Goal: a minimum direct gap of 4.83 eV (within 0.01 eV) for Al3GaO6 (R3), reached by changing the shear strain between [11-20] and [1-100]. Calculations were done with PBEsol in VASP. Only the settings 0, +1.5, +3 and +4.5 % were available for the runs.

At 0 %, the first calculation gave 4.86 eV.

After the first run at the end of the range gave too high a value, the only settings left were on one side of it. We ran +3 % next. The result was 4.78 eV.

A linear estimate from the last two runs gave about +1.1 %. At +1.5 %, the nearest available setting, the result was 4.82 eV.

This was within the tolerance, so the search ended after three runs.